Control of the volume per atom of MnFeNi (P3m1) through the strain along [0001] under uniaxial stress

At which strain along [0001] under uniaxial stress does the volume per atom of MnFeNi (P3m1) come to 10.52 Å³, within 0.01 Å³? We answered this with PET-OMat-S calculations in UPET. Only -2.25, -1.5, -0.75 and 0 % are available as settings for the runs.

The run at 0 % gives 10.70 Å³. The current result is too high. Because stretching a crystal usually gives it more volume, the search moved to −1.5 %, which gave 10.57 Å³.

The linear estimate is −2.08 %. The nearest setting we can use is −2.25 %. It gives 10.51 Å³. This is within the tolerance, and the search ends.